### Reaching a target c-axis Drude plasma energy for Al3Cu2 (P-3m1) by adjusting the biaxial strain in the (0001) plane

We want the c-axis Drude plasma energy of Al3Cu2 (P-3m1) to equal 5.497 eV, within 0.020 eV. The setting we vary is the biaxial strain in the (0001) plane. Each run is a PBEsol calculation in the unnamed code. Keep in mind that only a few settings are available. They are -2, -1, 0, +1 and +2 %.

Our starting point is 0 %. There the calculation gives 5.751 eV. This value is too high. One run does not tell us which way to go. So we make a second run at -1 %, which gives 5.836 eV. A linear estimate from the last two runs points to about +3.0 %. We cannot use that exact value. The closest setting is +2 %, and it gives 5.489 eV. This value lies within the tolerance. The search ends after three runs.